## Finding the biaxial strain in the (0001) plane that gives Ti2CrMo5N8 (P3m1) a chosen volume per atom

At which biaxial strain in the (0001) plane does the volume per atom of Ti2CrMo5N8 (P3m1) equal 9.94 Å³, within 0.02 Å³? Calculations with PBE in VASP settle it. Settings are fixed in advance. They are 0, +1, +2 and +3 %, and runs are possible at these only.

The search starts at +2 %. The result is 10.07 Å³. The value so far is too high. It is known that stretching a crystal usually gives it more volume. The next setting is therefore +1 %. It gives 9.93 Å³. The target is met. The search ends here, after two runs. Exactly 9.94 Å³ would lie at about +1.07 %. This follows from interpolation between the runs.